### Maximum lasting d-shell moment of CoPd (Pmma) as a function of biaxial strain in the (001) plane

For CoPd (Pmma), the maximum lasting d-shell moment is to be brought to 1.595 μB within 0.009 μB by choosing the biaxial strain in the (001) plane. Runs use PBEsol+DMFT in w2dynamics 1.1.5 on the bands of Quantum ESPRESSO 7.5. Before these calculations, each structure was relaxed using PBEsol. The calculations assume a paramagnet at 600 K. No setting other than -3, -1.5, 0 and +1.5 % can be run.

The search begins at 0 %, which gives 1.655 μB.

The value is above the target. With only one run the direction is unclear, so -1.5 % is tried next, giving 1.598 μB.

That is within the tolerance, so the search ends here.